Finding the biaxial strain in the (001) plane that gives SnO2 (rutile) a chosen minimum optical phonon frequency

I want to find the biaxial strain in the (001) plane at which SnO2 (rutile) has a minimum optical phonon frequency of 84 cm⁻¹, within 2 cm⁻¹. For this I use PBEsol in Quantum ESPRESSO. For this question I work with the settings -1.5, 0, +1.5 and +3 % only, because those are the ones at which a run can be done.

My first calculation is at 0 %. It gives 102 cm⁻¹.

Too high, then. I do not yet know which way to move, so I try +3 %, which gives 125 cm⁻¹.

From a straight line through the two latest points I estimate about -2.3 %. So I run at -1.5 %, the nearest setting available, and find 85 cm⁻¹.

That meets the target 84 cm⁻¹ within the tolerance, and I stop.